### A screen of crystals that contain zinc for a target effective electron mass

Our target is an effective electron mass of 0.13 mₑ, within 0.02 mₑ, among 10 crystals that contain zinc. Candidates are calculated one at a time with GLLB-SC in GPAW 26.7.0. Structural relaxation was carried out separately, with PBEsol, ahead of these calculations. Earlier calculations give the minimum direct gap for every candidate, as summarised in the following table.

| candidate | structure | minimum direct gap (eV) |
|---|---|---|
| MgZnSe2 | P3m1 | 2.94 |
| Mg3ZnF8 | Cmmm | 10.09 |
| ZnCdTeSe | R3m | 1.48 |
| MgZn2S3 | I-4m2 | 4.33 |
| Zn2SnS3 | P3m1 | 1.74 |
| MgZn2SeS2 | I-4m2 | 3.56 |
| Zn2Cd4Te5Se | Pmm2 | 1.41 |
| Mg3ZnSeS3 | Pmm2 | 4.82 |
| Mg2ZnO3 | Immm | 5.84 |
| ZnCdMo2O8 | P2 | 4.00 |

We are guided by earlier results for crystals that contain zinc, in which a larger minimum direct gap mostly came with a larger effective electron mass.

For ZnCdMo2O8, the first candidate, we obtain 1.92 mₑ. The result exceeds the target, which points to a smaller minimum direct gap. We therefore take ZnCdTeSe (1.48 eV) and obtain 0.10 mₑ. To bring the result up, we pick a crystal with a larger minimum direct gap, namely Zn2SnS3 (1.74 eV), and obtain 0.71 mₑ. Our results, together with the rule that guided the search, narrow the minimum direct gap of the wanted crystal to a window from 1.48 eV to 1.74 eV. No untried candidate lies in that window, so the search ends here after three runs. The closest result was 0.10 mₑ for ZnCdTeSe.